To find the share of Sn replaced by Zr that brings the volume per atom of SnO2 (C2/m) to 14.1 Å³ within 0.1 Å³, runs with PBEsol in the unnamed plane-wave code are made at several settings. Runs could be performed at 0, 25, 50, 75 and 100 % and at no other settings.

Starting at 75 %, the value obtained is 14.6 Å³. A second run at 100 % is needed, because the value is too high and one run does not reveal which way to move. It gives 14.7 Å³. The last step went the wrong way, so the next run is at 50 %, on the other side. It gives 14.5 Å³. Although the last step moved in the right direction, it fell short, and a run further on at 25 % gives 14.3 Å³. The last step went the right way but not far enough, so the next run is at 0 %, further on. It gives 14.1 Å³. The result falls within the tolerance, which concluded the search.